The search looks among 15 crystals that contain carbon for one with an elastic constant C12 of 65 GPa, within 4 GPa. Each candidate is calculated in turn with PET-MAD-S 1.6 in UPET 0.3.1.

The following table shows the formation energy for each candidate, taken from earlier calculations.

| candidate | structure | formation energy (eV/atom) |
|---|---|---|
| Al5PC3 | P6_3mc | -0.247 |
| Ti2VSiC2 | P6_3mc | -0.858 |
| Zr2Si3C5 | R3m | -0.089 |
| Ge2Pb9C | P3m1 | 0.532 |
| ZrSi2C3 | P3m1 | -0.114 |
| Si7SnC8 | R3m | -0.127 |
| HfMoC | P31m | -0.549 |
| NbVC | I-4m2 | -0.430 |
| Ta4NbC5 | R-3m | -0.726 |
| GeSn5C4 | R3m | 0.716 |
| Hf2Ta3C5 | I4/mmm | -0.894 |
| SiC | P6_3mc | -0.341 |
| TiNbSiC | R3m | -0.697 |
| HfMoSiC | R3m | -0.472 |
| Ti2VCN2 | P3m1 | -1.495 |

Earlier results for crystals that contain carbon show that those with a higher formation energy mostly have a lower elastic constant C12. This trend guided the choice of candidates. The search begins with Hf2Ta3C5, which gives 209 GPa. This exceeds the target. GeSn5C4 is chosen next, since its formation energy of 0.716 eV/atom is higher. The result is 64 GPa. The crystal meets the condition. The search took two runs.